The question is at which biaxial strain in the (110) plane the density of AlSb (zinc blende) reaches 3.90 g/cm³, within 0.01 g/cm³. Calculations with PBE in VASP 6.6.1 answer it. Runs are available only at -1.5, 0, +1.5 and +3 %.

Run one is at 0 % and gives 4.08 g/cm³. So far the result is too high. Because stretching a crystal usually lowers its density, the search moved to +3 %. That run gave 3.91 g/cm³. The search finished after two runs. The last result is within the tolerance.